### The volume per atom of AgCl (rock salt) as a function of pressure

This exercise finds the pressure giving AgCl (rock salt) a volume per atom of 18.794 Å³, within 0.090 Å³. All runs are PBEsol calculations in VASP 6.6.1. Only the settings 0, 2, 4 and 6 GPa are available for runs.

A first run at 0 GPa returns 20.176 Å³. So far the result is too high. We know that pressure lowers the volume per atom. This points to 2 GPa as the next setting, which gives 19.536 Å³. A straight line through the last two runs reaches the target at about 4.3 GPa. The nearest available setting is 4 GPa, which gives 19.002 Å³. The step helped but was too small. At 6 GPa the result is 18.544 Å³. Both neighbouring settings, 4 GPa and 6 GPa, miss the tolerance, although the target of 18.794 Å³ lies between their results. The search therefore reports 4 GPa as the closest, with 19.002 Å³. Interpolating linearly between the two results gives an estimate of about 4.9 GPa.